The aim is to determine the strain along [0001] under uniaxial stress for which Co2Ni3Si10 (R-3m) attains a mean nearest-neighbour distance of 2.297 Å, within a tolerance of 0.001 Å. The calculations are carried out in VASP with PBEsol. Calculations are available only at the following settings: 0, +0.5, +1 and +1.5 %.

A first calculation at +1 % returns 2.294 Å.

So far the result is too low. It is known that stretching a crystal usually moves its atoms apart. The search therefore moves to +1.5 %, which yields 2.297 Å. This is close enough to the target of 2.297 Å to satisfy the tolerance. The search therefore ends, having required two runs.